Setting the strain normal to the plane of LiF (rock salt) by variation of biaxial strain in the (001) plane

A search was made for the biaxial strain in the (001) plane that brought the strain normal to the plane of LiF (rock salt) to -1.04 %, within 0.10 %, using calculations with PBEsol in Quantum ESPRESSO. Only the settings -1.6, -0.8, +0.8 and +1.6 % were accessible to the calculations.

The search began at +0.8 %, where the result was -0.55 %. The current value was too high, and because a crystal that is stretched in a plane usually gets thinner across it, the search turned to the side this implied. At +1.6 % the result was -1.08 %. As this was within the tolerance, the search stopped at that point. Interpolated between the runs, a value of exactly -1.04 % corresponded to about +1.540 %.